Question: which of 14 crystals that contain hydrogen has a maximum zone-centre phonon frequency without LO shift of 809 cm⁻¹, within 100 cm⁻¹? The maximum zone-centre phonon frequency without LO shift is calculated with PBE in VASP, one candidate at a time. From earlier calculations, the candidates have the following values of mean nearest-neighbour distance.

| candidate | structure | mean nearest-neighbour distance (Å) |
|---|---|---|
| RbH | P6_3/mmc | 2.9094 |
| RbNaHI | P4mm | 2.6850 |
| Rb2KScH6 | Fm-3m | 2.3114 |
| LiScCoH5 | P4/nmm | 1.7204 |
| K2PtH6 | Fm-3m | 1.9363 |
| LiH2ClO | Cmcm | 1.4401 |
| CsSbH2O4 | P2_1 | 1.5255 |
| LiHF2 | R-3m | 1.3725 |
| Rb3NaH4 | Pmmm | 2.7935 |
| KH | rock salt | 2.8475 |
| NaLi3H4 | Pmmm | 2.0527 |
| CeCuSnH | P-3m1 | 2.1915 |
| SiTeH2 | P4/mmm | 1.9655 |
| RbHO | Cmcm | 1.5737 |

For crystals that contain hydrogen, earlier results indicate that the maximum zone-centre phonon frequency without LO shift is mostly lower where the mean nearest-neighbour distance is larger. The search uses this to decide which candidate to try.

Run 1 is NaLi3H4. Its maximum zone-centre phonon frequency without LO shift comes out as 1129 cm⁻¹. Above the target. A larger mean nearest-neighbour distance is needed, so CeCuSnH comes next, with 2.1915 Å. Its result is 1191 cm⁻¹. CeCuSnH goes against the rule of thumb. Its result is further from the target. The mean nearest-neighbour distance alone does not decide. The search continues. Since the result is above the target, I chose a crystal with a larger mean nearest-neighbour distance, namely Rb2KScH6 (2.3114 Å), which gave 1395 cm⁻¹. The rule of thumb fails for Rb2KScH6. Its result lies further from the target. Other things than the mean nearest-neighbour distance matter too. Search continues. To bring the result down, RbNaHI is calculated next, with a larger mean nearest-neighbour distance of 2.6850 Å. It gives 749 cm⁻¹. Result: RbNaHI, with 749 cm⁻¹. This meets the target.